The pressure is varied until the lattice parameter a of ZrTi (CsCl type) lies within 0.0090 Å of 3.3375 Å. The lattice parameter a is obtained with rSCAN in VASP 6.6.1. Only the settings 0, 5, 10 and 15 GPa are available for calculation.

The search starts at 0 GPa, which gives 3.4126 Å. The search has so far given a value that is too high. We used the fact that pressure usually shortens the lattice parameters to choose the next setting. That setting is 5 GPa. The result is 3.3538 Å. The change was in the right direction but too small. A run further on, at 10 GPa, gives 3.3094 Å. Between 5 GPa and 10 GPa there is no further setting to try. The results for these two settings enclose the target of 3.3375 Å. Neither is close enough to it. The best available choice is 5 GPa, which gives 3.3538 Å. A linear estimate puts the target at about 6.8 GPa.

The table below lists all runs described above in the order in which they were made.

<table>
<tr><th>pressure (GPa)</th><th>a (Å)</th></tr>
<tr><td>0</td><td>3.4126</td></tr>
<tr><td>5</td><td>3.3538</td></tr>
<tr><td>10</td><td>3.3094</td></tr>
</table>